# The maximum zone-centre phonon frequency without LO shift of crystals of space group Cmmm: selection of a crystal with the wanted value

The maximum zone-centre phonon frequency without LO shift is calculated with MACE-MPA-0 in MACE for one candidate at a time, until one of 12 crystals of space group Cmmm gives 691 cm⁻¹ within 20 cm⁻¹.

Known values of the mean atomic mass for all candidates are as follows.

| candidate | mean atomic mass (u) |
|---|---|
| Ba3ZrHf2O9 | 67 |
| TaBiSe4 | 118 |
| La3ScAl2O9 | 44 |
| TaNiO4 | 51 |
| Zr3HfS4O4 | 54 |
| SrPt3O6 | 77 |
| Ba3Ti2PbO9 | 57 |
| GeSnSe4 | 85 |
| GeTeS4 | 55 |
| Fe2Ni3Pt3 | 109 |
| CoCu | 61 |
| Ca4TiRuO8 | 31 |

For crystals of space group Cmmm, earlier calculations indicate that the maximum zone-centre phonon frequency without LO shift is mostly lower where the mean atomic mass is higher. Candidates are selected with this in mind. For CoCu, the first candidate, the maximum zone-centre phonon frequency without LO shift comes out as 249 cm⁻¹. Too low. A lower mean atomic mass is chosen next, that of Ca4TiRuO8 (31 u), which yields 832 cm⁻¹. A linear estimate from the last two results places the target near a mean atomic mass of 38 u. The closest remaining candidate, La3ScAl2O9 at 44 u, yields 739 cm⁻¹. A straight line through the last two results puts the target at a mean atomic mass of about 51 u. TaNiO4 comes nearest among those left (51 u) and gives 697 cm⁻¹. The search among the crystals ends here, since this one fulfils the condition.